**Dependence of the band gap of YGaH2O4 (Pm) on biaxial strain in the (001) plane**

For YGaH2O4 (Pm), the biaxial strain in the (001) plane is sought that gives a band gap of 4.89 eV to within 0.01 eV. Each setting is evaluated with HSEsol in VASP. For the relaxation of the structures, which was done first, PBE was used. Because the runs were restricted to -3, -2, -1 and 0 %, intermediate settings are not considered here.

Starting at 0 %, the calculation returns 4.74 eV.

Because the opening run at the extreme end of the range already produced a value below the target, the search could move in one direction only. At -1 % the result was 4.82 eV.

A linear estimate based on the last two results gives about -1.9 %. At -2 %, the nearest available setting, the value is 4.89 eV.

In total three runs were needed, as this result falls within the tolerance.